Here the number of layers serves as the setting to be tuned. The goal is a minimum direct gap of 1.89 eV for SnS2 (CdI2 type), within 0.01 eV, as calculated with revPBE in FLEUR. Structural relaxation preceded these calculations and was done with PBE+D3(BJ). The search is restricted to 1, 2, 3 and 5 layers, since runs are possible at these settings alone.

A first calculation is made at 5 layers. It yields 1.73 eV. The first run was made at an extreme setting. Its result was too low. This left only the settings on one side as candidates. The next choice was 2 layers, which gave 1.79 eV. The last step went the right way but not far enough. The next run is at 1 layer, further on. It gives 1.89 eV. The result meets the target of 1.89 eV within the tolerance. No further run is needed, and the search ends after three runs.

All runs are collected in the following table. They appear in the order in which they were carried out.

<table>
<tr><th>layers</th><th>minimum direct gap (eV)</th></tr>
<tr><td>5</td><td>1.73</td></tr>
<tr><td>2</td><td>1.79</td></tr>
<tr><td>1</td><td>1.89</td></tr>
</table>